### Finding the share of Mg replaced by Zn that gives MgI2 (CdI2 type) a chosen band gap

At which share of Mg replaced by Zn does the band gap of MgI2 (CdI2 type) reach 1.883 eV, to within 0.010 eV? Calculations with rev-vdW-DF2 in VASP answer the question. The available runs cover 0, 25, 50, 75 and 100 % and nothing in between.

At 75 %, the first calculation yields 1.847 eV. This falls short of the target, but with only one result the direction is unclear. A second run at 100 % gives 1.770 eV.

That step went the wrong way, so the next run lies on the other side, at 50 %. It gives 1.882 eV. This lies close enough to the target to end the search.

The following table collects each run described so far, from first to last.

| share replaced (%) | band gap (eV) |
|---|---|
| 75 | 1.847 |
| 100 | 1.770 |
| 50 | 1.882 |